# Search over biaxial strain in the (001) plane for a wanted volume per atom of BaSnO3 (cubic perovskite)

Sought: the biaxial strain in the (001) plane at which BaSnO3 (cubic perovskite) has a volume per atom of 14.796 Å³, within 0.020 Å³. Calculations with PBE in VASP. Only the settings -0.5, 0, +0.5 and +1 % are available for runs.

At 0 % the value is 14.594 Å³.
+1 % comes next, because the value is too low and stretching a crystal usually gives it more volume. It yields 14.801 Å³.
That matches 14.796 Å³ within tolerance, and the search stops here, after two runs.
Interpolation between runs puts exactly 14.796 Å³ at about +0.976 %.